Calculations with SevenNet-l3i5 in SevenNet are used to locate the share of Si replaced by Ge at which the Debye temperature of Si (diamond) equals 447.69 K to within 10.00 K. Runs are available only at 0, 25, 50, 75 and 100 %.

The search starts at 50 %, where the value is 383.12 K.

Below target. A second point at 75 % is needed to see the direction and gives 320.11 K.

A straight line through the last two runs reaches the target at about 24 %. The nearest available setting, 25 %, gives 454.53 K.

The value falls inside the tolerance, and the search ends here.